### Looking through films with (101) faces for a given ionisation energy

Among 13 films with (101) faces, we want the one that reaches an ionisation energy of 6.092 eV, within 0.100 eV. We compute the ionisation energy with PBEsol in VASP, one crystal after another.

Here is the band gap for each candidate, taken from earlier calculations.

| candidate | crystal structure | film | band gap (eV) |
|---|---|---|---|
| Sc2BiBrO4(101) | P4/mmm | 10.8 Å | 2.64 |
| GdNbO4(101) | I4_1/a | 14.2 Å | 2.93 |
| SrFe2As2(101) | I4/mmm | 3.7 Å | 0.26 |
| KAlTe2(101) | I4/mcm | 8.0 Å | 1.97 |
| Ba3In2O6(101) | I4/mmm | 12.4 Å | 1.03 |
| ZrGeO4(101) | I4_1/a | 13.3 Å | 3.41 |
| SrAlGaSe4(101) | P4/nbm | 4.8 Å | 2.29 |
| InTlSe2(101) | I4/mcm | 7.8 Å | 1.31 |
| Bi2SO2(101) | I4/mmm | 3.6 Å | 1.83 |
| Gd2SeO2(101) | I4/mmm | 3.6 Å | 2.00 |
| TiO2(101) | I4_1/amd | 14.0 Å | 2.34 |
| PtS(101) | P4_2/mmc | 15.1 Å | 0.40 |
| NaReO4(101) | I4_1/a | 9.8 Å | 3.71 |

Among films with (101) faces, a larger band gap mostly goes with a higher ionisation energy, judging by earlier results. That guides our choice here.

We try Gd2SeO2(101) first and find 4.355 eV. Since we're below the target, we try NaReO4(101), with its larger band gap of 3.71 eV. It gives 7.130 eV. Fitting a straight line to the last two results, we land at a band gap of roughly 3.07 eV. Among those left, GdNbO4(101) is closest with 2.93 eV, and it gives 5.417 eV. A straight line through the last two results puts the target at a band gap of about 3.24 eV. Of the crystals left, ZrGeO4(101) comes nearest, at 3.41 eV, and gives 6.132 eV. So this is the crystal we are looking for, and we stop after four runs.